Among 9 point defects in crystals that contain arsenic, one with a change in volume per atom of 0.57 % within 0.10 % is sought. GFN1-xTB calculations in tblite treat one candidate at a time.

Earlier calculations give the distance to the site's neighbours of each candidate, listed below.

```json
[
  {"candidate": "Al3BAs4", "crystal structure": "Amm2", "defect": "Ge-doped, cell of 32 atoms", "mean distance to neighbours (Å)": 2.67},
  {"candidate": "Al2Ga3SbAs4", "crystal structure": "R3m", "defect": "Si-doped, cell of 30 atoms", "mean distance to neighbours (Å)": 2.37},
  {"candidate": "AlGa4As4P", "crystal structure": "R3m", "defect": "Sb-doped, cell of 30 atoms", "mean distance to neighbours (Å)": 2.64},
  {"candidate": "Al4GaAs5", "crystal structure": "Cm", "defect": "12.5% Cd", "mean distance to neighbours (Å)": 2.82},
  {"candidate": "B2AsN", "crystal structure": "P-4m2", "defect": "25% S", "mean distance to neighbours (Å)": 1.92},
  {"candidate": "Al4Ga2AsP5", "crystal structure": "Cm", "defect": "Sn-doped, cell of 36 atoms", "mean distance to neighbours (Å)": 2.64},
  {"candidate": "Al2AsP", "crystal structure": "P-4m2", "defect": "10% S", "mean distance to neighbours (Å)": 2.40},
  {"candidate": "Al3Ga3AsP5", "crystal structure": "Cm", "defect": "Pb-doped, cell of 24 atoms", "mean distance to neighbours (Å)": 2.74},
  {"candidate": "GaIn4As3P2", "crystal structure": "R3m", "defect": "16.7% Te", "mean distance to neighbours (Å)": 2.84}
]
```

Among point defects in crystals that contain arsenic, a larger distance to the site's neighbours has mostly gone with a larger change in volume per atom in earlier results. The choice of the next candidate relies on this, within point defects in crystals that contain arsenic only.

A first calculation for Pb-doped Al3Ga3AsP5 yields 3.08 %. This is too high, so a crystal with a smaller distance to the site's neighbours is next: Si-doped Al2Ga3SbAs4, with 2.37 Å. It gives −0.29 %. A straight line through the last two results puts the target at a distance to the site's neighbours of about 2.46 Å. Al2AsP with 10% S comes nearest among those left (2.40 Å) and gives 1.46 %. The search did not find the wanted crystal. Its distance to the site's neighbours should fall between 2.37 Å and 2.40 Å, going by the rule followed and the results from three runs. No candidate left untried lies in that interval. The closest result was for Si-doped Al2Ga3SbAs4, with −0.29 %.